# The biaxial strain in the (0001) plane required for a target band gap in Al2AsP (P3m1)

To locate the biaxial strain in the (0001) plane that brings the band gap of Al2AsP (P3m1) to 1.31 eV (tolerance 0.02 eV), we carried out a series of WC calculations with Elk. Structural relaxation had been carried out beforehand using PBE. Calculations are available only at the following settings: 0, +1, +2 and +3 %.

The first setting, 0 %, gives a value of 1.62 eV. Since the initial calculation was performed at the extreme setting and already exceeded the target, the search could continue in one direction only. The setting +2 % was examined next and yielded 1.50 eV.

The last step went in the right direction but not far enough, so the next run was made further on, at +3 %. It gives 1.30 eV. This lies within the tolerance of the target value, and the search therefore stops here. The exact target of 1.31 eV corresponds, by interpolation between the runs, to about +2.95 %.

For reference, all calculations are collected below in the sequence in which they were carried out.

\begin{tabular}{lr}
\hline
strain (\%) & band gap (eV) \\
\hline
0 & 1.62 \\
2 & 1.50 \\
3 & 1.30 \\
\hline
\end{tabular}